Control of the volume per atom of Ga2AsP (P-4m2) by way of the biaxial strain in the (001) plane

The task is to determine the biaxial strain in the (001) plane that brings the volume per atom of Ga2AsP (P-4m2) to 21.06 Å³ ± 0.05 Å³, by calculations with r2SCAN+rVV10 in VASP. Only the settings -2, -1, 0, +1 and +2 % can be computed.

Starting at 0 %, the calculation returns 21.31 Å³. So far the result is too high. It is known that stretching a crystal usually gives it more volume. The search therefore moves to -2 %, which gives 20.81 Å³. A linear estimate from the last two results puts the target near -1.0 %. The closest setting available, -1 %, gives 21.07 Å³. This is within the tolerance, and the search ends.